Adjusting biaxial strain in the (110) plane in SiO2 (I-42d) until the band gap matches the target

I am searching for the biaxial strain in the (110) plane that brings the band gap of SiO2 (I-42d) to 5.912 eV, within 0.010 eV. Each run is an LDA calculation in GPAW 26.7.0. All geometries come from an earlier relaxation with r2SCAN. The settings open to me are -4.5, -3, -1.5 and 0 %, and nothing else.

First setting tried: 0 %. Result: 5.712 eV.

My starting point was already at the end of the range, and the result there was too low. That leaves only one direction to go, so the next run was -1.5 %, which gave 5.815 eV.

The linear estimate from the last two runs is about -2.9 %. I used -3 %, the closest setting, and got 5.915 eV.

That matches 5.912 eV within tolerance. Done.

The table below collects the runs from this entry in the order I ran them.

| strain (%) | band gap (eV) |
|---|---|
| 0 | 5.712 |
| -1.5 | 5.815 |
| -3 | 5.915 |